The target was a minimum direct gap of 5.20 eV, within 0.20 eV, among 11 crystals that contain antimony. Calculations used PBE0 in the unnamed plane-wave code, one candidate at a time. Structure relaxation had been done earlier with PBE.

The candidates and their known mean atomic masses are listed below.

| candidate | structure | mean atomic mass (u) |
|---|---|---|
| Ta2NbSbO10 | Amm2 | 52.6 |
| Ga3InSb4 | R3m | 101.4 |
| Al4In3Sb4As3 | R3m | 83.2 |
| Ga4SbAsP2 | R3m | 67.2 |
| Al2Ga3SbAs4 | Imm2 | 68.5 |
| Ga2In2Sb3P | R3m | 95.7 |
| InAlSb2 | R3m | 96.3 |
| Al2Ga2SbAs3 | R3m | 67.5 |
| Al2Ga3Sb5 | R3m | 87.2 |
| Ga3SbAs2 | I-4m2 | 80.1 |
| BaSb2O6 | P-31m | 53.0 |

Among crystals that contain antimony, a higher mean atomic mass had mostly gone with a smaller minimum direct gap in earlier results. The search used this as a guide, within crystals that contain antimony only.

The first candidate was Ga4SbAsP2, with a calculated minimum direct gap of 0.83 eV. Too low. A lower mean atomic mass was sought, and Ta2NbSbO10, at 52.6 u, gave 5.28 eV. The match was found here, after two runs.